Searching crystals that contain mercury for a wanted maximum zone-centre phonon frequency without LO shift

The question is which of 12 crystals that contain mercury has a maximum zone-centre phonon frequency without LO shift of 544.0 cm⁻¹, within 30.0 cm⁻¹. It is answered by calculating the maximum zone-centre phonon frequency without LO shift of the candidates one by one, with MACE-MPA-0 in MACE 0.3.16. The following table lists the mean atomic mass of each candidate, which is already known.

```
candidate	structure	mean atomic mass (u)
ScHg2SbO6	Fm-3m	66.39
ZrHgCO	P3m1	79.96
Mn2NiHg3	P4/mmm	128.39
HgSO4	F-43m	49.44
CuAuHgI4	P222	138.39
GdAlHg	P6_3/mmc	128.27
SrHg	CsCl type	144.11
Hg3P2	Pn-3m	132.74
Hg6PbTe7	R3m	164.57
Hg6SeS5	P3m1	120.23
Hg8Te3Se2S3	Pm	140.10
Hg5PbSe6	P3m1	140.33
```

The choice of candidates can be guided by earlier results for crystals that contain mercury. In those, the maximum zone-centre phonon frequency without LO shift was mostly lower when the mean atomic mass was higher.

First, Mn2NiHg3 is calculated, and a value of 151.9 cm⁻¹ is found. The value is too low. The next candidate is therefore ZrHgCO, whose mean atomic mass of 79.96 u is lower, and 548.5 cm⁻¹ is found for it. Since the result is close enough to the target, 544.0 cm⁻¹, this crystal is taken as the answer.